## Which of the crystals of three elements has the formation energy we want

Which of these 8 crystals of three elements has a formation energy of -0.884 eV/atom, give or take 0.070 eV/atom? We go through them one by one, computing the formation energy with vdW-DF-cx in Quantum ESPRESSO 7.5.

Each candidate's volume per atom is already known from earlier calculations, and the table below lists them:

```
candidate	structure	volume per atom (Å³)
HgPbTe2	P3m1	40.171
ZrCdN2	R-3m	12.736
Hf3TiN4	Pm-3m	10.972
ZrHgN2	R-3m	13.347
Al2SeS	R3m	23.152
HgCdTe2	P3m1	35.006
In2SeS	R3m	27.464
Zr3TiN4	Pm-3m	11.355
```

So, going by earlier results for crystals of three elements, a larger volume per atom mostly means a higher formation energy, and that is how the candidate is chosen. First up is HgCdTe2, which gives -0.184 eV/atom. We're above the target, so we pick Al2SeS, whose volume per atom of 23.152 Å³ is smaller. That gives -0.826 eV/atom. With -0.826 eV/atom, Al2SeS meets the target of -0.884 eV/atom. The search took two runs.